# Which of the arsenic-doped crystals has the wanted maximum gap near the Fermi level

There are 11 arsenic-doped crystals to choose from. We want one whose maximum gap near the Fermi level is 0.68 eV, to within 0.02 eV. The maximum gap near the Fermi level is calculated for each candidate in turn, with the unnamed code at the PBE+D3(BJ) level. The distance to the site's neighbours of every candidate is already known from earlier calculations. Here they are.

\begin{tabular}{lrrr}
\hline
candidate & crystal structure & defect & mean distance to neighbours (Å) \\
\hline
InSbTe2S & R3m & As-doped, cell of 35 atoms & 2.914 \\
MoSe2 & R3m & As-doped, −0.75\% biaxial strain in the (0001) plane, cell of 36 atoms & 2.535 \\
W2TeSe3 & P3m1 & As-doped, cell of 24 atoms & 2.559 \\
WMo3Se3S5 & Pm & As-doped, cell of 24 atoms & 2.535 \\
GaS & R-3m & As-doped, +2.4\% biaxial strain in the (0001) plane, cell of 64 atoms & 2.427 \\
W3MoS8 & Pmm2 & As-doped, cell of 24 atoms & 2.528 \\
BiSbTeSe2 & R3m & As-doped, cell of 35 atoms & 2.741 \\
Al2SeS & P-6m2 & As-doped, cell of 72 atoms & 2.415 \\
W2SeS3 & P-3m1 & As-doped, cell of 36 atoms & 2.540 \\
ZrHfS4 & P2/m & As-doped, +2\% biaxial strain in the (100) plane, cell of 24 atoms & 2.689 \\
WSeS & C2/m & As-doped, cell of 24 atoms & 2.525 \\
\hline
\end{tabular}

In earlier results for arsenic-doped crystals, candidates whose distance to the site's neighbours is larger mostly have a maximum gap near the Fermi level that is smaller. We rely on this when choosing.

Candidate 1 is As-doped W3MoS8. It gives 0.63 eV.

This is too low. So we pick a crystal with a smaller distance to the site's neighbours: As-doped WSeS, at 2.525 Å. It gives 0.67 eV.

This is the crystal the search was after. It took two runs to find it.